We determine, with PBEsol in Quantum ESPRESSO, the pressure at which HfTiPb2O6 (P4/mmm) attains a lattice parameter c of 7.86 Å to within 0.01 Å. Calculations are available only at 0, 5, 10, 15 and 20 GPa.

Starting at 0 GPa gives 7.99 Å. The value is too high. Since pressure usually shortens the lattice parameters, the next setting is 10 GPa, which gives 7.86 Å. The result lies within tolerance, so the search stops after two runs.